Here the search runs over 13 crystals of space group P3m1 that contain silicon: the aim is a longitudinal speed of sound of 6.0 km/s, within 0.2 km/s, and each candidate is calculated on its own with PET-OMat-S in UPET. What we do know beforehand is the mean atomic mass of every candidate, as follows.

```
candidate    mean atomic mass (u)
NbSi5C6                        25
Hf2TaSiC2                      98
VSi5C6                         22
TaSi5C6                        33
CoPdRuSi6                      48
Ta3Co2NiSi3                    89
Si2Ge3Pb                       80
Si5Sn                          43
Nb2CoNi2Si4                    53
Si5C                           25
NiPd2IrSi2                     87
Ni2Ru2SiGe                     70
HfMoSi2C4                      47
```

For crystals of space group P3m1 that contain silicon, past results indicate that the mean atomic mass and the longitudinal speed of sound tend to move in opposite directions. A higher mean atomic mass therefore points to a lower longitudinal speed of sound, which informs the next choice.

First up is Si5C: its longitudinal speed of sound comes out at 8.5 km/s.

Since the value is above the target, a crystal with a higher mean atomic mass comes next. CoPdRuSi6, whose mean atomic mass is 48 u, yields 6.1 km/s.

This is the crystal being sought, so the search ends here.